### Finding the biaxial strain in the (001) plane that gives ZrHfO4 (Pc) a chosen effective electron mass

Our task is to find the biaxial strain in the (001) plane at which ZrHfO4 (Pc) has an effective electron mass of 2.20 mₑ, within 0.04 mₑ. Calculations with PBEsol, run in VASP, will answer it. We can carry out runs at -0.8, 0, +0.8 and +1.6 % and at no other settings.

The search opens with a run at +0.8 %, which gives 2.10 mₑ.
We are below the target, and one run cannot show the way. A second run, at 0 %, gives 1.89 mₑ.
The last step went the wrong way, so we turn to +1.6 %, on the other side. This gives 2.32 mₑ.
The target of 2.20 mₑ lies between the results for +0.8 % and +1.6 %, two neighbouring settings, but neither result is within the tolerance. The closer of the two is +0.8 %, with 2.10 mₑ. A straight line between the two results reaches the target at about +1.16 %.